Question: which of the 10 crystals that contain cobalt has a mean nearest-neighbour distance of 2.79 Å, within 0.01 Å? The mean nearest-neighbour distance is calculated with LDA in VASP, one candidate at a time. Already available for all candidates is the mean atomic mass:

| candidate | structure | mean atomic mass (u) |
|---|---|---|
| Co3PtSi4 | R3 | 60.53 |
| ZrCo6Si2Ge4 | P-6m2 | 60.89 |
| CoPb2 | I4/mcm | 157.78 |
| Ti2Co3Ir3 | R-3m | 106.15 |
| CoCuAg | I4mm | 76.78 |
| AlCo2Pb2 | P-3m1 | 111.85 |
| Mn3CoNi8 | P4/mmm | 57.77 |
| Ga2CoRu | P4/mmm | 74.86 |
| FeCo2Pd | P4/mmm | 70.03 |
| Fe3Co4Pd4Pt | Pmm2 | 85.34 |

Earlier results for crystals that contain cobalt show that those with a higher mean atomic mass mostly have a larger mean nearest-neighbour distance. This guides the choice among the candidates. Run 1, Mn3CoNi8: 2.43 Å. The result falls short of the target. Next: AlCo2Pb2, whose mean atomic mass is higher (111.85 u). Result: 2.51 Å. Too low, so a crystal with a higher mean atomic mass is next: CoPb2, with mean atomic mass 157.78 u. It gives 2.79 Å. The result matches the target 2.79 Å, so this is the crystal looked for. The search stops after three runs.